# Adjusting the biaxial strain in the (100) plane to reach a required strain normal to the plane of SiO2 (rutile)

For SiO2 (rutile), the biaxial strain in the (100) plane is sought at which the strain normal to the plane comes to 0.9 % (within 0.2 %). Calculations with MACE-MPA-0 in MACE were used for this. Calculations can be carried out at -2, -1, +1 and +2 % only.

At +1 %, a value of -0.8 % is obtained. The value so far is too low. Since a crystal that is stretched in a plane usually gets thinner across it, the next run uses -1 %, which gives 0.9 %. With this, the tolerance is satisfied and the search was stopped.